Search among crystals that contain sulfur for a given effective electron mass

Target: an effective electron mass of 0.213 mₑ, within 0.020 mₑ, among 10 crystals that contain sulfur. Each candidate is calculated separately with PBE+D3(BJ) in GPAW. The crystal structures were relaxed beforehand with PBE. The candidates and their minimum direct gap, taken from earlier calculations:

```json
[
  {"candidate": "Zn3HgS4 (P3m1)", "minimum direct gap (eV)": 0.8},
  {"candidate": "Cd6TeSe2S3 (P31m)", "minimum direct gap (eV)": 0.5},
  {"candidate": "Na2SO (P31m)", "minimum direct gap (eV)": 1.6},
  {"candidate": "Cu3TeS3Cl (R3m)", "minimum direct gap (eV)": 0.9},
  {"candidate": "AlGa3S6 (Cm)", "minimum direct gap (eV)": 1.1},
  {"candidate": "MgZnCdS3 (P3m1)", "minimum direct gap (eV)": 1.7},
  {"candidate": "MgZn2SeS2 (I-4m2)", "minimum direct gap (eV)": 1.9},
  {"candidate": "MgSO4 (Cmcm)", "minimum direct gap (eV)": 5.4},
  {"candidate": "AlGaIn2S6 (R3)", "minimum direct gap (eV)": 0.8},
  {"candidate": "Zn2CdHgS4 (P3m1)", "minimum direct gap (eV)": 0.7}
]
```

Trend for crystals that contain sulfur from earlier results: larger minimum direct gap, mostly larger effective electron mass. The search follows this trend. The first candidate is AlGaIn2S6. Its effective electron mass comes out as 0.089 mₑ. The result is too low. MgZn2SeS2, with a larger minimum direct gap of 1.9 eV, follows and gives 0.167 mₑ. Below target, so the next choice is MgSO4, with a larger minimum direct gap of 5.4 eV. It yields 0.493 mₑ. Search ended without a match. From the results obtained and the search rule, the wanted crystal should have a minimum direct gap between 1.9 eV and 5.4 eV. No untried candidate falls in this interval. Closest result: MgZn2SeS2, with 0.167 mₑ.